## Adjusting the pressure to set the lattice parameter a of Al2GaP2N (P3m1)

To determine at which pressure the lattice parameter a of Al2GaP2N (P3m1) comes to 3.5865 Å (within 0.0040 Å), we performed a series of revPBE+D3(BJ) calculations with Quantum ESPRESSO. Runs can be carried out only at 0, 1.5, 3 and 4.5 GPa, with no intermediate settings.

A first calculation at 0 GPa gives a value of 3.6162 Å.
It is known that pressure usually shortens the lattice parameters. As the value reached so far is too high, the search moves to the side this points to, where 3 GPa gives 3.5785 Å.
The results at 0 GPa and 3 GPa enclose the target, so we continued at 1.5 GPa between them, which gives 3.5967 Å.
Between the neighbouring settings 1.5 GPa and 3 GPa, the result passes through the target of 3.5865 Å, yet neither of them lies within the tolerance. The setting 3 GPa comes closest, giving 3.5785 Å, and a straight line between the two results reaches the target at about 2.3 GPa.